The strain along [11-20] under uniaxial stress at which GaSe (P6_3mc) reaches a chosen minimum direct gap

For GaSe (P6_3mc), the minimum direct gap is to be brought to 0.630 eV, within 0.007 eV, by choosing the strain along [11-20] under uniaxial stress. Calculations with rev-vdW-DF2 in VASP at different settings settle the question. Calculations are available only at -0.5, 0, +0.5 and +1 %, so the answer has to be chosen from among these settings.

A first calculation at 0 % yields 0.672 eV. That lies above the target. To learn which way to move, we add a run at +0.5 %, which gives 0.628 eV.

With this result inside the tolerance, the search is finished. An interpolation between the runs puts exactly 0.630 eV at roughly +0.477 %.